Among 11 crystals of three elements, we want one with an effective hole mass of 1.36 mₑ, accepting a deviation of up to 0.06 mₑ. The candidates are run one by one with r2SCAN in GPAW.

Earlier calculations already give the band gap for every candidate. These values are collected here.

| candidate | band gap (eV) |
|---|---|
| SrMoS4 (I4_1/a) | 0.99 |
| Ge3Sn3N8 (C2) | 1.01 |
| AlIn3S6 (R3) | 1.49 |
| MgSnS3 (Cm) | 1.21 |
| In3TlS4 (I-42m) | 0.42 |
| Hf3SnO8 (Pm-3m) | 1.15 |
| HfCoBi (half-Heusler) | 1.15 |
| ScPdSb (half-Heusler) | 0.34 |
| GeC3O8 (C2) | 5.11 |
| In2Ge2O7 (Fd-3m) | 2.01 |
| B4As3N (P-43m) | 0.30 |

Earlier results for crystals of three elements show that those with a larger band gap mostly have a larger effective hole mass. We use this to guide the choice of candidates.

For the first candidate, Ge3Sn3N8, the result is 1.53 mₑ. The result is above the target, which points to a crystal with a smaller band gap. Next is In3TlS4 (0.42 eV), giving 0.47 mₑ. The last two results define a straight line that reaches the target at a band gap of about 0.92 eV. Among those left, SrMoS4 is closest (0.99 eV), and its result is 1.32 mₑ. With this value inside the tolerance, the search is complete and this crystal is the answer.